Target mean nearest-neighbour distance for InGaZnO4 (R3m): search over strain along [0001] under uniaxial stress

Calculations with PET-OMAD-S in UPET are used to determine the strain along [0001] under uniaxial stress at which the mean nearest-neighbour distance of InGaZnO4 (R3m) equals 1.960 Å, within 0.001 Å. Calculations are available only at the following settings: -4.5, -3, -1.5 and 0 %.

Run 1 is made at 0 % and gives 1.984 Å. It is known that stretching a crystal usually moves its atoms apart. As the value was too high, the search moved to -1.5 %, and the result was 1.978 Å. The last change moved toward the target but fell short, so the next run is at -3 %, further in the same direction. It gives 1.970 Å. A straight line through the last two runs reaches the target at about -4.9 %. The nearest available setting is -4.5 %, which gives 1.960 Å. This meets the target within the tolerance. In total, four runs were needed.